ScAlN2 (P3m1): biaxial strain in the (0001) plane required for a target band gap

The band gap of ScAlN2 (P3m1) is to be brought to 4.273 eV (tolerance 0.002 eV) by varying the biaxial strain in the (0001) plane. Each run uses G0W0@PBE in VASP. Geometries come from an earlier relaxation with PBEsol. Runs can be set up at -1.2, 0, +1.2 and +2.4 %. Intermediate settings are not possible.

The first calculation, at +1.2 %, yields 4.204 eV. Below target. To find the direction, a second run at 0 %: 4.266 eV. The step was in the right direction but fell short. At -1.2 % the result is 4.272 eV. The target was 4.273 eV, and this result is within tolerance. Done.